Which of 14 crystals of space group P-6m2 has a maximum atomic spin moment of 1.41 μB, within 0.10 μB? To answer this, candidates are calculated one after another with LDA in SIESTA 5.4.2. The crystal structures had been relaxed with PBE before these calculations.

The table below lists the density of states near the Fermi level of every candidate, taken from earlier calculations.

```
candidate	DOS within 0.2 eV of the Fermi level (states/eV per atom)
Sc2Mn2N3Cl3	0.19
Al5Co3Ir2	1.06
Y2Mn2N3Cl3	0.23
Al5Co3Ru2	0.89
Co5Pd	0.95
Co2PdRuGe2	1.27
AlCo4Si	1.56
MgCo4Ge	1.69
Al5Co3Rh2	0.92
Co2PdPtGe2	1.04
Y2MnCrO6	0.28
Co2PdIrGe2	1.14
Co4WMo3	1.14
BaSrV2O6	0.48
```

For crystals of space group P-6m2, earlier results show that a higher density of states near the Fermi level mostly goes with a smaller maximum atomic spin moment, and the choice of candidates followed this trend.

We start with Y2MnCrO6, which gives a maximum atomic spin moment of 3.57 μB.

This is too high, so a crystal with a higher density of states near the Fermi level is next: Al5Co3Ir2, whose density of states near the Fermi level is 1.06 states/eV per atom. It gives 1.40 μB.

This crystal is therefore the one the search was looking for.